Which biaxial strain in the (10-10) plane brings the minimum optical phonon frequency of CuH (wurtzite) to 94.3 cm⁻¹, within 0.5 cm⁻¹, was established by successive PBEsol calculations with VASP 6.6.1. Calculations are available only at -2, -1, 0, +1 and +2 %, so the search is confined to these settings.

The search begins at +1 %, where the value is 89.0 cm⁻¹. This is too low, and a single run does not show in which direction to move, so a second calculation is made at 0 %. It gives 92.9 cm⁻¹. The previous step fell short of the target, so the setting was taken further, to -1 %, where the value is 94.2 cm⁻¹. That result falls within the tolerance, which brought the search to an end.